At what biaxial strain in the (0001) plane does the band gap of Hf2Si3C5 (R3m) reach 1.13 eV, within 0.02 eV? We answer this with PBE calculations in CP2K. We can carry out calculations at 0, +1, +2 and +3 %, and at no other settings.

The run at 0 % comes out at 0.76 eV. Starting from an extreme setting gave a value below the target. That leaves only the settings on one side, and +2 % comes next, at 1.00 eV. Drawing a straight line through the last two results suggests about +3.1 %. The nearest setting we can use is +3 %, giving 1.13 eV. That is within the tolerance of the target, so the search stops here.